### Finding the strain along [001] under uniaxial stress at which V3Ni2 (I4/mmm) reaches a target volume per atom

At what strain along [001] under uniaxial stress is the volume per atom of V3Ni2 (I4/mmm) 12.133 Å³, to within 0.007 Å³? We find out with PET-OMat-S calculations in UPET. Runs are possible only at -1, 0, +1 and +2 %.

The first try uses 0 % and yields 12.188 Å³. The current result is too high. It is known that stretching a crystal usually gives it more volume. This points to -1 %, which gives 12.138 Å³. With this result inside the tolerance, the search ends. It takes two runs in all.